Calculations with PBE in GPAW 26.7.0 serve to locate the biaxial strain in its plane at which MoTeSe (single layer) reaches a mean nearest-neighbour distance of 2.6186 Å, within 0.0020 Å. The available settings were limited to 0, +1.2, +2.4 and +4.8 %.

The first run, at 0 %, gives 2.6108 Å. So far the result is too low, and because stretching a crystal usually moves its atoms apart, the search moves to +2.4 %. There the calculation gives 2.6290 Å. A straight line through the last two runs reaches the target at about +1.0 %. The nearest available setting is +1.2 %, which gives 2.6196 Å. With this value inside the tolerance, the search stops after three runs.

The complete set of runs, in the order in which they were made, is given in the table below.

```
strain (%)  mean nearest-neighbour distance (Å)
0                                        2.6108
2.4                                      2.6290
1.2                                      2.6196
```